**Identification of a crystal with a target Young's modulus among crystals of space group P4/mmm**

The aim was to find which of 9 crystals of space group P4/mmm has a Young's modulus of 63.91 GPa to within 4.00 GPa. Candidates were calculated one after another with the chgnet package at the CHGNet 0.3.0 level. The mean nearest-neighbour distance of each candidate, as known from earlier calculations, is listed in the following table.

\begin{tabular}{lr}
\hline
candidate & mean nearest-neighbour distance (Å) \\
\hline
TaAu & 2.9168 \\
MgCdO2 & 2.2700 \\
Ca2VGeO6 & 2.0503 \\
CdCoO2 & 2.2709 \\
La3Al2FeO9 & 2.0652 \\
Ba2VBiO6 & 2.1926 \\
Ba2VFeO6 & 2.1242 \\
KZr2BiO6 & 2.2440 \\
La2ScAlO6 & 2.0872 \\
\hline
\end{tabular}

The choice of the next candidate was based on earlier results for crystals of space group P4/mmm, according to which a larger mean nearest-neighbour distance is mostly accompanied by a lower Young's modulus.

For Ba2VBiO6, the first candidate, the Young's modulus was calculated as 131.28 GPa. This result is too high, so a crystal with a larger mean nearest-neighbour distance was chosen next: CdCoO2, whose mean nearest-neighbour distance is 2.2709 Å. It gave 104.93 GPa. As the value was too high, TaAu was taken next because of its larger mean nearest-neighbour distance of 2.9168 Å. A value of 64.50 GPa was obtained. This crystal is therefore the one that was sought, and the search was ended.